We search among 10 crystals of the Cu3Au type for one with a Fermi velocity of 12.480 ×10⁵ m/s within 0.300 ×10⁵ m/s, computing one candidate after the other with LDA in GPAW.

From earlier calculations we already know the volume per atom of every candidate. The table collects these values.

\begin{tabular}{lr}
\hline
candidate & volume per atom (Å³) \\
\hline
Co3Au & 11.853 \\
LaPd3 & 17.457 \\
LaSn3 & 25.734 \\
InAg3 & 17.040 \\
LuPt3 & 15.909 \\
MgIn3 & 22.676 \\
MgAg3 & 16.301 \\
LiAu3 & 15.642 \\
TiRh3 & 13.457 \\
MnPt3 & 14.137 \\
\hline
\end{tabular}

For crystals of the Cu3Au type, earlier results link a larger volume per atom mostly to a higher Fermi velocity. We pick candidates with this in mind.

We start with MgAg3, which gives 11.975 ×10⁵ m/s. Since the value is too low, we choose InAg3, with a larger volume per atom of 17.040 Å³, and obtain 12.515 ×10⁵ m/s. The result satisfies the target 12.480 ×10⁵ m/s, so the search ends here. It takes two runs.